At what biaxial strain in the (0001) plane is the strain normal to the plane of Mg2AsCl (P3m1) equal to 0.6 %, within 0.1 %? We answer with PBEsol runs in GPAW. Only the settings -2.4, -1.2, +1.2 and +2.4 % can be used for runs.

The first run, at -2.4 %, gives 1.3 %. So far the result is too high, and a crystal that is stretched in a plane usually gets thinner across it. This points to +1.2 %, which gives -0.6 %. Drawing a straight line through the last two points puts the target near -1.1 %. We run the nearest setting, -1.2 %, and get 0.6 %. Close enough to 0.6 %, within the tolerance. Done.

The table below collects each run in turn, from first to last.

```
strain (%)  normal strain (%)
-2.4                      1.3
1.2                      -0.6
-1.2                      0.6
```